Which of 8 elemental crystals has a linear thermal expansion coefficient at 300 K of 6.06 ×10⁻⁶/K, within 0.80 ×10⁻⁶/K? The linear thermal expansion coefficient at 300 K is calculated with LDA in Quantum ESPRESSO, one candidate at a time.

Earlier calculations provide the bulk modulus for each candidate, as listed in the table.

```
candidate     bulk modulus (GPa)
Au (fcc)                   198.0
Si (diamond)                96.6
Pd (fcc)                   229.4
C (diamond)                463.6
V (bcc)                    210.1
Mo (bcc)                   293.2
Mg (hcp)                    39.9
Pb (fcc)                    52.2
```

Earlier work on elemental crystals shows a trend. A higher bulk modulus mostly comes with a smaller linear thermal expansion coefficient at 300 K. The next candidate is chosen with this in mind.

1. For C, the first candidate, the linear thermal expansion coefficient at 300 K is 0.99 ×10⁻⁶/K.
2. Too low. The next candidate should have a lower bulk modulus. Mo, at 293.2 GPa, gives 4.78 ×10⁻⁶/K.
3. A straight line through the last two results puts the target at a bulk modulus of about 235.7 GPa. Of the crystals left, Pd comes nearest, with 229.4 GPa. It gives 9.59 ×10⁻⁶/K.

The target was 6.06 ×10⁻⁶/K. By the data and the search rule, the wanted bulk modulus lies between 229.4 GPa and 293.2 GPa. None of the remaining candidates lies in this range. The closest was Mo, at 4.78 ×10⁻⁶/K. So the search found no crystal.